Question: which of 9 crystals that contain titanium has a formation energy of -1.8989 eV/atom, within 0.0700 eV/atom? We calculate the formation energy with r2SCAN in VASP, one candidate at a time.

The table lists the mean nearest-neighbour distance of every candidate, taken from earlier calculations.

| candidate | structure | mean nearest-neighbour distance (Å) |
|---|---|---|
| TiPdSi2 | P2_1/m | 2.426 |
| Ti2VN3 | I4/mmm | 2.061 |
| Ti3Ge3SnC | Cm | 2.272 |
| Ti3C2 | P6_3/mmc | 2.091 |
| ZrTiN2 | C2/m | 2.161 |
| TiTaNb2Co8 | R3m | 2.453 |
| KTi2BiO6 | Fm-3m | 2.110 |
| Zr2HfTiS8 | C222 | 2.469 |
| TiN | rock salt | 2.120 |

Among crystals that contain titanium, a larger mean nearest-neighbour distance has mostly gone with a higher formation energy in earlier results, so the search uses that. We start with Zr2HfTiS8, which gives -1.6050 eV/atom. The result is above the target, so we move to a smaller mean nearest-neighbour distance. TiPdSi2 has 2.426 Å and gives -0.4855 eV/atom. The result for TiPdSi2 moved away from the target, against the rule of thumb. So the mean nearest-neighbour distance is not all that counts. The search goes on. Since that is too high, we pick a crystal with a smaller mean nearest-neighbour distance, namely TiN at 2.120 Å. It gives -1.9772 eV/atom. A straight line through the last two results puts the target at a mean nearest-neighbour distance of about 2.136 Å. Of the candidates left, ZrTiN2 comes nearest, at 2.161 Å, and gives -1.9292 eV/atom. So this is the crystal we were looking for.